At which share of Al replaced by Pb does the density of states near the Fermi level of AlIr (CsCl type) come to 0.38 states/eV per atom, within 0.01 states/eV per atom? We answer this with rev-vdW-DF2 calculations in CP2K. The calculations start from structures previously relaxed with r2SCAN. Calculations are available only at 0, 3.12, 6.25 and 12.5 %.

Starting at 6.25 %, we obtain 0.52 states/eV per atom. This is above the target, and a single run does not show which way to move, so a second run is made at 3.12 %. It gives 0.43 states/eV per atom.

From the last two runs, a linear estimate puts the target at about 1.4 %. The closest available setting is 0 %, which gives 0.38 states/eV per atom. The result meets the target of 0.38 states/eV per atom within the tolerance, ending the search after three runs.